The aim is to establish the strain along [111] under uniaxial stress for which the product of resistivity and mean free path of Cu (fcc) lies within 0.01 ×10⁻¹⁶ Ω m² of 6.80 ×10⁻¹⁶ Ω m². To this end, runs at several settings were made with PBE in SIESTA. The available settings are restricted to 0, +1, +2 and +3 %, and no intermediate values can be computed.

At 0 %, the starting point, the result is 6.73 ×10⁻¹⁶ Ω m². The search began at a setting at the edge of the range, where the value proved too low. This leaves settings on a single side, of which +2 % comes next. Its result is 6.80 ×10⁻¹⁶ Ω m². This value lies within the tolerance, so no further runs are needed.